## Finding the share of Ba replaced by Sr that gives Ba2NaLiH6 (Fm-3m) a chosen density

Which share of Ba replaced by Sr gives Ba2NaLiH6 (Fm-3m) a density of 3.081 g/cm³, within 0.040 g/cm³? To find out, we calculate the density with PBE in GPAW 26.7.0 at several settings. We can carry out runs at 0, 25, 50, 75 and 100 % and at no other settings.

Starting at 100 %, we find 2.843 g/cm³. An extreme setting was used first, and it produced a value below what we want. The search can only go one way from there. The next run, with 50 %, gives 3.283 g/cm³.

The last two points, joined by a straight line, reach the target at about 73 %. At 75 %, the nearest setting, the result is 3.071 g/cm³. This meets the tolerance, and no further runs are needed.